Question: at which biaxial strain in the (0001) plane does the minimum direct gap of ZnSiN2 (R3m) reach 0.957 eV, within 0.020 eV? Answered by calculations with r2SCAN in VASP. Structural relaxation was done separately, with PBEsol. Runs can be made only at -2.4, -1.2, 0, +1.2 and +2.4 %.

Starting at 0 %: 1.084 eV.

The value is too high. One run does not give the direction, so a second run follows at +2.4 %: 0.829 eV.

A straight line through the last two runs reaches the target at about +1.2 %. The nearest available setting is +1.2 %, which gives 0.961 eV.

The target is 0.957 eV, and this result is within the tolerance. Total: three runs.